At what pressure does the change in volume per atom of ZrReTe2S2 (P-6m2) come to -2.599 %, within 0.200 %? Calculations with r2SCAN+D3(BJ) in GPAW 26.7.0 will settle this. It is worth stating the constraint explicitly: the only settings available for runs are 0.5, 1, 1.5 and 2 GPa.

A first run at 1.5 GPa yields -3.741 %. The result lies below the target, and one run alone does not tell us the direction. At 1 GPa we get -2.657 %. That settles it. At 1 GPa, the result of -2.657 % lies within the tolerance, after two runs.